The target is a density of 6.034 g/cm³, within 0.070 g/cm³. There are 9 crystals that contain selenium to choose from. Each is calculated in turn with PBEsol in VASP 6.6.1.

For each candidate, the known mean atomic mass is shown in the table.

| candidate | mean atomic mass (u) |
|---|---|
| Y2HgSe4 (P4/mmm) | 99.2 |
| SnSe2 (R3m) | 92.2 |
| VSe2 (CdI2 type) | 69.6 |
| PtSe (rock salt) | 137.0 |
| PbSe2 (fluorite) | 121.7 |
| ZnSe (P4/nmm) | 72.2 |
| Mg3SnSe4 (Pm) | 63.4 |
| CdSe (NiAs type) | 95.7 |
| YSe (rock salt) | 83.9 |

For crystals that contain selenium, earlier results link the mean atomic mass and the density. A higher mean atomic mass mostly means a higher density. The choice of candidates follows this rule.

We start with ZnSe, which gives 5.353 g/cm³. This is under the target. Next is YSe, with a higher mean atomic mass of 83.9 u. The result is 6.050 g/cm³. The result is close enough to the target of 6.034 g/cm³. This crystal is the answer, found after two runs.